At which thickness of a hydrogen-capped film with (110) faces does the ionisation energy of C (diamond) come to 3.11 eV, within 0.04 eV? I used PBEsol calculations in GPAW to find out. The answer has to come from runs at 3.8, 8.8, 13.8 and 18.9 Å, as I cannot run at any other setting.

At 3.8 Å, the first run gives 3.84 eV. The first run was at an extreme setting and gave a value that was too high. Only settings on one side of it remain, so I continued with 13.8 Å, which gives 2.98 eV. With the target between the values at 3.8 Å and 13.8 Å, I chose 8.8 Å for the next run. It gives 3.11 eV. The run at 8.8 Å gives 3.11 eV and meets the target of 3.11 eV, after three runs.